Our aim was to tune the pressure until the lattice parameter c of Ba2SrZr2SnO9 (P3m1) came within 0.01 Å of 7.05 Å. All runs were done in VASP with PBE. Our choice was restricted to the settings we could actually run, which were 0, 4, 8, 12 and 16 GPa.

The first run, at 0 GPa, gives 7.26 Å. So far the value is too high. We know that pressure usually shortens the lattice parameters, so the next step was 4 GPa, which gave 7.20 Å. The direction was right but the step too short. At 8 GPa, further along, the result is 7.14 Å. We moved in the right direction, just not far enough. Going on to 12 GPa gives 7.09 Å. A straight line through the last two runs reaches the target at about 15.2 GPa. The nearest setting we can use is 16 GPa, and it gives 7.05 Å. This meets the target of 7.05 Å within the tolerance, which ends the search.